## Screening crystals of space group R-3m for a wanted minimum direct gap

Here the search is over 10 crystals of space group R-3m for a minimum direct gap of 4.765 eV, allowing 0.200 eV. The calculations are done one at a time with PBE in FLEUR. Before these calculations, the structures had been relaxed with a different method, PBEsol.

The mean atomic mass is already known for every candidate, as listed below.

| candidate | mean atomic mass (u) |
|---|---|
| Si5PbN8 | 32.8 |
| KYS2 | 48.0 |
| CdSnS2 | 73.8 |
| MgPbS2 | 73.9 |
| Cu2Se | 68.7 |
| CaCdF4 | 38.1 |
| YbPbS2 | 111.1 |
| LuSeF | 91.0 |
| NaScO2 | 25.0 |
| HfTiO4 | 48.4 |

Earlier results show that, for crystals of space group R-3m, those with a higher mean atomic mass mostly have a smaller minimum direct gap. The choice of candidates follows this.

1. First up is HfTiO4, and its minimum direct gap is 1.847 eV.
2. Too low, so the next choice is NaScO2, whose mean atomic mass is lower at 25.0 u. The result is 4.740 eV.

With this result the crystal counts as a match for 4.765 eV, and no further candidates need to be checked.